In this section I try to find which of 12 crystals of space group I-4 has a formation energy of -0.7497 eV/atom to within 0.0300 eV/atom, calculating the formation energy of one candidate after another with PET-OMat-S+D3(BJ) in UPET. The mean atomic mass of every candidate is already known and is listed in the table below.

```
candidate   mean atomic mass (u)
Ga5Sb4As                      91
Si5CN8                        19
MgCdSn2As4                    84
AlGaCu2S4                     44
Al5AsP4                       33
Ga4InAs4P                     72
YAlGa2N4                      39
ZnAlInSe4                     75
LiZnPS4                       33
ZrSi5N8                       25
Cd5Te4Se                     115
Hg5Te4Se                     159
```

For crystals of space group I-4, earlier results indicate that a higher mean atomic mass usually goes together with a higher formation energy. This helped in deciding which candidate to try. The first candidate is ZnAlInSe4, whose formation energy comes out as -0.6835 eV/atom. Since the result is too high, I chose a crystal with a lower mean atomic mass next, namely Ga4InAs4P (72 u), and it gives -0.2759 eV/atom. Against the rule of thumb, Ga4InAs4P moved the result further from the target, which shows that the mean atomic mass alone does not decide the outcome, and the search goes on. Because the last result is too high, Si5CN8 was taken next, as its mean atomic mass of 19 u is lower, and the calculation gives -0.8147 eV/atom. Drawing a straight line through the last two results, the target would be reached at a mean atomic mass of about 25 u, so the nearest remaining candidate, ZrSi5N8 (25 u), was calculated next and gives -1.1445 eV/atom. This does not fit the rule of thumb, since the result for ZrSi5N8 is further from the target, which means that more than the mean atomic mass is involved, and the search continues. Because the last result is too low, AlGaCu2S4 was taken next, as its mean atomic mass of 44 u is higher, and the calculation gives -0.7611 eV/atom. This meets the target of -0.7497 eV/atom within the tolerance, so the search ends with this crystal after five runs.